Calculations with PET-MAD-S 1.6 in UPET seek the share of P replaced by As at which the density of AlGa3P4 (P-43m) equals 3.7 g/cm³, within 0.1 g/cm³. The possible settings are 0, 25, 50, 75 and 100 %. Values between them were not calculated.

The search starts at 50 %. This gives 4.3 g/cm³. This exceeds the target. A second run is needed to find the direction. At 25 %, the value is 4.0 g/cm³. The target is still further on. The next run is made at 0 %. It gives 3.7 g/cm³. This is close enough to the target. The search took three runs in all.